Calculations with r2SCAN+D3(BJ) in the unnamed plane-wave code are used to find the pressure for which O (P4_2/mnm) attains a maximum zone-centre phonon frequency without LO shift of 1637.1 cm⁻¹, to within 0.9 cm⁻¹. The settings considered here are restricted to 0, 1.5, 3 and 4.5 GPa.

A first calculation at 0 GPa gives 1618.1 cm⁻¹. The first calculation used the setting at one end of the range and gave a value below the target. The search was accordingly restricted to the remaining side, where 1.5 GPa yielded 1625.2 cm⁻¹.

A straight line through the last two runs reaches the target at about 4.0 GPa. The nearest available setting, 4.5 GPa, gives 1636.9 cm⁻¹. The result is therefore sufficiently close to the target of 1637.1 cm⁻¹, and no further runs were needed.

The calculations are summarised below in the order of their execution.

| pressure (GPa) | max. phonon at Γ, no LO shift (cm⁻¹) |
|---|---|
| 0 | 1618.1 |
| 1.5 | 1625.2 |
| 4.5 | 1636.9 |